Picking a crystal by its band gap: a look at crystals of four elements

Among 12 crystals of four elements, we calculate the band gap of one candidate at a time with r2SCAN in GPAW, looking for one within 0.100 eV of 2.247 eV. These calculations start from structures that had already been relaxed with another method, PBE.

Here is the known mean atomic mass for each candidate:

| candidate | structure | mean atomic mass (u) |
|---|---|---|
| GaInBiAs | R3m | 117 |
| BaSrTi2O6 | P4mm | 42 |
| BaTi2PbO6 | P4/mmm | 54 |
| CaAlAgAs2 | Pmmm | 65 |
| Li2TaNbO6 | P4/m | 38 |
| K6CrIrF12 | R-3m | 35 |
| AlGaInN3 | Imm2 | 42 |
| YNbSi2O8 | I-4m2 | 30 |
| ZrSn3Te2S6 | Cm | 75 |
| AlCoCuIr | F-43m | 85 |
| AlGa5As2P4 | P3m1 | 54 |
| Ba2SrBiP | P4/mmm | 120 |

Earlier results for crystals of four elements offer a useful guide: those with a higher mean atomic mass mostly have a smaller band gap. First up is YNbSi2O8, and its band gap is 3.010 eV. That is too high, so the next pick has a higher mean atomic mass: BaTi2PbO6, at 54 u. It gives 2.226 eV. So this is the crystal we set out to find, and it took two runs to get there.